Using r2SCAN in the unnamed code, we calculated the band gap for one candidate at a time in order to find which of 10 crystals that contain zinc reaches 1.063 eV within 0.070 eV.

Prior calculations have established the formation energy of all the candidates, and we summarise them as follows.

```json
[
  {"candidate": "Mg2ZnHgO4", "structure": "Amm2", "formation energy (eV/atom)": -1.833},
  {"candidate": "ZnPbS2", "structure": "P-4m2", "formation energy (eV/atom)": -0.620},
  {"candidate": "Zn2AlAgSe3S", "structure": "Cm", "formation energy (eV/atom)": -0.823},
  {"candidate": "ZnCd2S3", "structure": "C2", "formation energy (eV/atom)": -0.873},
  {"candidate": "NaZnP", "structure": "P4/nmm", "formation energy (eV/atom)": -0.529},
  {"candidate": "ThLaZn4", "structure": "Pmma", "formation energy (eV/atom)": -0.330},
  {"candidate": "ZnPb3", "structure": "I4/mmm", "formation energy (eV/atom)": 0.156},
  {"candidate": "ZnAu2Sn2Pb", "structure": "R3m", "formation energy (eV/atom)": -0.095},
  {"candidate": "Mg2ZnCd2Te5", "structure": "R3m", "formation energy (eV/atom)": -0.750},
  {"candidate": "ZrZnCu2Se4", "structure": "I-4", "formation energy (eV/atom)": -0.767}
]
```

Among crystals that contain zinc, earlier results show that a higher formation energy generally goes with a smaller band gap. This trend guided the choice of candidates.

The first candidate, ZnPb3, gave a band gap of 0.000 eV. The result lies below the target. The next candidate, ZnPbS2, has a lower formation energy (-0.620 eV/atom) and gave 0.902 eV. A straight line through the last two results places the target at a formation energy of about -0.759 eV/atom. Of the remaining candidates, ZrZnCu2Se4 (-0.767 eV/atom) comes closest, and it gave 1.067 eV. This crystal thus satisfies the target of 1.063 eV and concludes the search.